Which of these 8 crystals of four elements has a minimum direct gap of 2.027 eV, give or take 0.050 eV? We go through them one by one, computing the minimum direct gap with MN15 in VASP.

From earlier calculations we already know the volume per atom of each candidate, which is listed here:

```
candidate   structure  volume per atom (Å³)
Ga2Cu2Te3S         C2                24.973
MgCu2GeTe4      I-42m                28.475
ZnCu2GeTe4      I-42m                27.303
CdCu2GeTe4      I-42m                28.526
Cu2HgGeTe4      I-42m                28.481
AlCd2AgSe4      I-42m                26.343
LiAlCd2Se4      I-42m                25.688
AlCd2AuSe4      I-42m                26.127
```

We lean on earlier results for crystals of four elements here, which show that those with a larger volume per atom mostly have a smaller minimum direct gap.

First up is LiAlCd2Se4, which gives 3.819 eV. The value lies above the target. A crystal with a larger volume per atom should help, so CdCu2GeTe4 (28.526 Å³) is next, giving 2.013 eV. That matches the target of 2.027 eV, so this is the crystal the search was after.